## Finding the biaxial strain in the (001) plane that gives GeSnO4 (Cmmm) its target maximum zone-centre phonon frequency without LO shift

We want the biaxial strain in the (001) plane at which the maximum zone-centre phonon frequency without LO shift of GeSnO4 (Cmmm) comes to 774.8 cm⁻¹, give or take 3.0 cm⁻¹. Calculations with PBE in ABINIT 10.8.3 should tell us. The settings available for runs are -2, -1, 0, +1 and +2 %, and only those.

Our first run is at 0 %. It comes out at 741.3 cm⁻¹.

Since the result is too low and a single run gives no direction, we add a run at -2 %, which gives 775.0 cm⁻¹.

The search ends here, since this is within the tolerance. Total: two runs.